## Adjusting the longitudinal speed of sound of Cu (fcc) by share of Cu replaced by Pt

Using PBEsol in VASP, we look for the share of Cu replaced by Pt at which Cu (fcc) reaches a longitudinal speed of sound of 4.43 km/s, allowing a deviation of 0.01 km/s. The calculations can only be run at the following settings: 0, 25, 50 and 75 %.

The search begins at 50 %, where the value is 4.45 km/s.

That is too high, and a single run does not show which way to move, so a second run follows at 0 %. It gives 5.12 km/s.

The last step went the wrong way, so the next run is at 75 %, on the other side. It gives 4.43 km/s.

This result is close enough to the target of 4.43 km/s, and the search stops after three runs.